The task is to find which of 12 crystals of space group Pmmm has a Young's modulus of 163.1 GPa, within 6.0 GPa. The Young's modulus is calculated for one candidate at a time, with PET-OMat-S in UPET. The following table gives the mean nearest-neighbour distance of every candidate, as found in earlier calculations.

```
candidate   mean nearest-neighbour distance (Å)
Mn3Fe3Ge2                                 2.466
Sn2Pb2TeS3                                2.991
Fe3Ni4Pt                                  2.521
Y3Sc4AlN8                                 2.249
CoAgPdPt                                  2.732
NbCoNiRu                                  2.645
HfNbSiGe                                  2.657
VCr3N4                                    2.048
Ta3NbSi4                                  2.577
MnFeCo2                                   2.456
YScAlN3                                   2.194
FePd2Pt                                   2.656
```

Within crystals of space group Pmmm, those with a larger mean nearest-neighbour distance have in earlier results mostly shown a lower Young's modulus, so the mean nearest-neighbour distance serves as a guide when choosing among the candidates.

We start with Mn3Fe3Ge2 and obtain a Young's modulus of 229.0 GPa.

That is too high, so the next candidate should have a larger mean nearest-neighbour distance: HfNbSiGe, with 2.657 Å, which gives 128.9 GPa.

Drawing a straight line through the last two results, we expect the target near a mean nearest-neighbour distance of 2.592 Å. The closest remaining candidate is Ta3NbSi4 (2.577 Å), which yields 162.5 GPa.

The search is thus finished after three runs, since this crystal is the one we set out to find.